The aim is to find which of 8 crystals that contain molybdenum has a band gap of 1.91 eV, within 0.08 eV. The band gap is calculated for one candidate at a time with revPBE in FLEUR MaX-R8.1. Structural relaxation preceded these calculations and was performed with PBE.

The mean atomic mass of each candidate is already known and is listed below.

| candidate | mean atomic mass (u) |
|---|---|
| MoC (WC type) | 54.0 |
| ZrMoCN (R3m) | 53.3 |
| Zr3Mo3Bi2 (R32) | 122.4 |
| BaMoGeO6 (P312) | 44.7 |
| Al10WMo (P312) | 45.8 |
| CaMoGeO6 (P312) | 33.9 |
| Ba2NiMoO6 (Fm-3m) | 52.5 |
| SrMoGeO6 (P312) | 39.1 |

The choice was guided by a trend found in earlier results for crystals that contain molybdenum: where the mean atomic mass is higher, the band gap is mostly smaller. Ba2NiMoO6 is calculated first and gives 1.04 eV. The result lies below the target, so CaMoGeO6, whose mean atomic mass is lower at 33.9 u, is calculated next. It yields 1.94 eV. Its value lies within the tolerance, and it is thus the crystal sought.